My aim was to find the biaxial strain in the (001) plane for which the minimum direct gap of Zr3HfO8 (I-42m) comes to 4.007 eV with an accuracy of 0.020 eV. I did this with PBE in Quantum ESPRESSO. My calculations are limited to the settings 0, +0.75, +1.5 and +2.25 %.

At 0 %, where I began, the value came out as 4.261 eV. I began with the extreme setting, but the value it gave was too high. All remaining settings lay on one side of it. With +1.5 % I obtained 4.007 eV. Since this lies within the tolerance, I took it as the final result and stopped.